**Tuning the strain normal to the plane of Si5Ge7 (P3m1) by varying the biaxial strain in the (10-10) plane**

Goal: the biaxial strain in the (10-10) plane at which Si5Ge7 (P3m1) has a strain normal to the plane of 1.497 %, within 0.100 %. Calculations with r2SCAN in VASP 6.6.1. Runs are possible only at -3, -1.5, +1.5 and +3 %.

The first setting, +3 %, gives -1.241 %. So far the value is too low. It is known that a crystal that is stretched in a plane usually gets thinner across it, so the next run uses -1.5 % and gives 0.634 %. The last two points, joined by a straight line, give about -3.6 %. Closest available is -3 %, giving 1.431 %. The target of 1.497 % is met within tolerance, so the search stops here.